Finding the crystal among crystals of two elements with the wanted maximum zone-centre phonon frequency without LO shift

The aim here is to find, among 11 crystals of two elements, one with a maximum zone-centre phonon frequency without LO shift of 1129 cm⁻¹ to within 30 cm⁻¹. Each candidate gets its own PBE+D3(BJ)-ATM calculation in the unnamed plane-wave code, one after the other.

For each candidate, the volume per atom is known from calculations done before. The values are:

| candidate | volume per atom (Å³) |
|---|---|
| TiO2 (P4_2/mnm) | 10.5 |
| TiN (rock salt) | 9.4 |
| GaN (P6_3/mmc) | 11.4 |
| AlN (P6_3/mmc) | 9.8 |
| As2O3 (P-3m1) | 11.7 |
| La2O3 (P-3m1) | 16.3 |
| BN (wurtzite) | 5.9 |
| AlAu2 (I4/mmm) | 16.3 |
| SiO2 (P3_121) | 12.7 |
| GaN (zinc blende) | 11.6 |
| GaN (wurtzite) | 11.6 |

Previous calculations on crystals of two elements show a pattern: where the volume per atom is larger, the maximum zone-centre phonon frequency without LO shift is mostly lower. This steers our choice. Starting with TiN, we get a maximum zone-centre phonon frequency without LO shift of 531 cm⁻¹. The value is too low, so we went for BN, which has a smaller volume per atom of 5.9 Å³. It gives 1119 cm⁻¹. With that, we have found the crystal we wanted, and no further candidates need checking.